For SiC (P6_3mc), the volume per atom depends on the biaxial strain in the (11-20) plane. The aim is to find the setting that gives 10.09 Å³ within a tolerance of 0.03 Å³, and PET-OMAD-S calculations in UPET are used for this. It is assumed that runs are possible at -1.6, -0.8, 0, +0.8 and +1.6 % and at no other settings.

At 0 %, the calculation yields 10.35 Å³. It is known that stretching a crystal usually gives it more volume. With the current value too high, the setting is therefore moved to -1.6 %, and 10.09 Å³ is obtained. Since this lies within the tolerance, no further run is needed.